Which of these 10 crystals of three elements has a maximum instantaneous d-shell moment of 2.19 μB, within 0.07 μB? We find out by calculating one candidate after another with PBEsol+DMFT in w2dynamics. The geometries come from an earlier relaxation with PBEsol, not from the method used for the values. The DMFT results are for the paramagnetic state at 600 K. From earlier calculations, the maximum lasting d-shell moment of each candidate is already known:

| candidate | max. lasting moment of a d shell (μB) |
|---|---|
| MnRh2Si (I4/mmm) | 3.766 |
| MnCo5Pt2 (I4/mmm) | 3.314 |
| MnFe2Ge (Heusler) | 2.765 |
| Mn12AlGa3 (Im-3m) | 1.864 |
| Fe3GePb2 (P-6m2) | 1.422 |
| Sr3MnN3 (P6_3/m) | 1.569 |
| MnPtGe (P6_3/mmc) | 3.421 |
| ZrTaV4 (I2_12_12_1) | 0.291 |
| FeCo2Ni (P4/mmm) | 2.079 |
| NbGaN2 (P3m1) | 0.114 |

Among crystals of three elements, a larger maximum lasting d-shell moment has mostly gone with a larger maximum instantaneous d-shell moment in earlier results, so the search uses that.

First candidate: MnFe2Ge. Its maximum instantaneous d-shell moment comes out at 3.09 μB.

Too high. So next a crystal with a smaller maximum lasting d-shell moment: Fe3GePb2, whose maximum lasting d-shell moment is 1.422 μB. It gives 2.12 μB.

This crystal meets the condition, and the search ends here.